To find the thickness of a film with (111) faces at which Au (bcc) has a mean nearest-neighbour distance of 2.7113 Å within 0.0010 Å, runs at several settings are calculated with PET-OMAD-S in UPET 0.3.1. Calculations are available only at 4.8, 8.6, 12.4 and 16.2 Å.

The first run, at 12.4 Å, gives 2.7193 Å.

The value is too high, and a single run does not tell which direction to take, so a second run follows at 16.2 Å, giving 2.7367 Å.

Going the other way, the next run is at 8.6 Å, which gives 2.7189 Å.

Going further in the same direction, the next run is at 4.8 Å, which gives 2.7110 Å.

The result is within the tolerance, and with that the search is complete after four runs.